At which pressure does the volume per atom of La2CoPdSi4 (Amm2) come to 18.2 Å³, within 0.1 Å³? We answer this with MACE-MPA-0 calculations in MACE 0.3.16. Calculations are available only at 0, 4, 8 and 16 GPa.

The first run, at 0 GPa, gives 18.9 Å³. The value so far is too high. Since pressure lowers the volume per atom, the next run used 8 GPa, which gave 17.6 Å³.

A straight line through the last two runs reaches the target at about 4.3 GPa. The nearest available setting, 4 GPa, gives 18.1 Å³. This value falls within the tolerance, and no further runs are needed.